You wanted to know what strain along [001] under uniaxial stress brings the volume per atom of HfTi3O8 (C2/m) to 11.204 Å³, give or take 0.005 Å³. I ran PBE calculations in the unnamed plane-wave code to find out. Bear in mind that the only settings available for runs are -1.5, -0.75, 0, +0.75 and +1.5 %.

To begin with I did a run at 0 % and got 11.184 Å³. Because stretching a crystal usually gives it more volume, a value that is too low tells you which side of the range to search. I therefore went to +1.5 % and got 11.229 Å³. A linear estimate from the last two points puts the target at roughly +0.67 %, so the next run was at +0.75 %, the closest available setting, giving 11.207 Å³. That falls within the tolerance, so no further runs were needed.